The task was to find the pressure at which the density of Ca2SiO4 (I4/mmm) reached 4.02 g/cm³, within 0.02 g/cm³. This was answered with calculations using r2SCAN in VASP 6.6.1. Calculations were possible only at 0, 4, 8 and 16 GPa, so the search was restricted to these settings.

A first run was made at 4 GPa. It gave 3.93 g/cm³. So far the value had been too low. It is established that pressure raises the density, so 8 GPa was chosen for the next run, and it gave 4.01 g/cm³. This met the requirement, and no further runs were made.